Among 9 crystals of space group C222 that contain phosphorus, we look for one with a formation energy of -0.23 eV/atom, within 0.01 eV/atom. The formation energy is calculated for one candidate at a time with PET-OMat-S in UPET 0.3.1.

Here is the mean nearest-neighbour distance for each candidate, as found in earlier calculations.

| candidate | mean nearest-neighbour distance (Å) |
|---|---|
| Al3As2P | 2.43 |
| AlGaIn4As2P4 | 2.51 |
| Al6AsP5 | 2.39 |
| Al4Cu2AsPSe4 | 2.41 |
| AlGa5P6 | 2.38 |
| In6AsP5 | 2.59 |
| In2SbP | 2.84 |
| In3AsP2 | 2.60 |
| Ga6AsP5 | 2.39 |

For crystals of space group C222 that contain phosphorus, earlier results suggest a useful rule: where the mean nearest-neighbour distance is larger, the formation energy is mostly higher too. This helps decide which candidate to try. First in line is In2SbP, with a result of 0.10 eV/atom. This is too high, so the next candidate should have a smaller mean nearest-neighbour distance: In6AsP5, with 2.59 Å. It gives -0.23 eV/atom. This result is within the tolerance, and so this crystal is the answer to the search.